## Candidates from films that contain yttrium with a target ionisation energy

The aim is to find, among 14 films that contain yttrium, one with an ionisation energy of 4.80 eV, within 0.10 eV. Candidates are calculated one by one with PBEsol in GPAW.

Earlier calculations give the band gap of each candidate:

```
candidate	crystal structure	film	band gap (eV)
YVPb2O6(010)	Amm2	9.3 Å	2.320
La2LuYO6(11-20)	P3m1	5.6 Å	2.463
Y2Si2O7(010)	P2_1/c	5.4 Å	3.764
NaLiY2Se4(010)	C2/m	8.1 Å	1.976
YAgTe2(100)	P-42_1m	10.4 Å	0.536
YNbSN2(11-20)	P-6m2	7.3 Å	0.687
YTaO4(010)	P2/c	16.3 Å	4.067
YClO(100)	P4/nmm	7.7 Å	4.612
Y2TeO6(10-11)	R-3	9.8 Å	2.881
BaLaYHfO6(001)	–	9 Å, Y at the surface	3.327
YScAlN3(11-20)	P3m1	8.0 Å	0.692
YOF(0001)	R-3m	6.3 Å	4.797
Y3AlO6(010)	Cm	3.5 Å	2.996
YCuO2(11-20)	R-3m	3.5 Å	2.465
```

Trend from earlier results, limited to films that contain yttrium: larger band gap, mostly higher ionisation energy. Candidates are picked accordingly.

The first candidate is YScAlN3(11-20), with a calculated ionisation energy of 3.21 eV. The result falls short of the target. Next is a crystal with a larger band gap, YCuO2(11-20) (2.465 eV), which gives 4.79 eV. This crystal meets the criterion, so no further candidates are checked.